## Finding the biaxial strain in the (001) plane at which MnNi3 (Cu3Au type) reaches a set density

This search concerns MnNi3 (Cu3Au type): which biaxial strain in the (001) plane gives a density of 8.636 g/cm³, within 0.009 g/cm³? Each run is a PBE calculation in VASP. We can only run the calculations at -2.25, -1.5, -0.75 and 0 %.

The first run, at -1.5 %, gives 8.569 g/cm³.

Because stretching a crystal usually lowers its density and the current value is too low, the next setting to try is -2.25 %. This yields 8.633 g/cm³. The result matches the target within the tolerance, so we stop here.